I used GFN1-xTB in tblite to find which of 9 crystals that contain silicon reaches a maximum zone-centre phonon frequency without LO shift of 779 cm⁻¹. The tolerance was 10 cm⁻¹, and each run covered one candidate.

Each candidate's mean atomic mass is already available. I list them below.

```
candidate          mean atomic mass (u)
SiC (R-3m)                         20.0
Si3Ge2PbC2 (Cmm2)                  57.6
Si2Sn3 (R3m)                       82.5
Si5SnC6 (C2)                       27.6
Si3Ge7 (Cm)                        59.3
Si3Ge3Sn2 (Pm)                     67.4
SiGe (Pmma)                        50.4
Si5Ge3 (Cmm2)                      44.8
TaSi4Ge2C3 (P3m1)                  47.5
```

For crystals that contain silicon, earlier results link the two properties in opposite directions. Those with a higher mean atomic mass mostly have a lower maximum zone-centre phonon frequency without LO shift. I picked candidates on that basis. Si5Ge3 came first. Its maximum zone-centre phonon frequency without LO shift is 435 cm⁻¹. Too low, so I picked SiC, whose mean atomic mass is lower at 20.0 u. Its result is 835 cm⁻¹. A straight line through the last two points suggests a mean atomic mass of about 23.5 u. So I took Si5SnC6, at 27.6 u, the closest remaining match. That gives 780 cm⁻¹. This is the one. The search among the crystals stops here.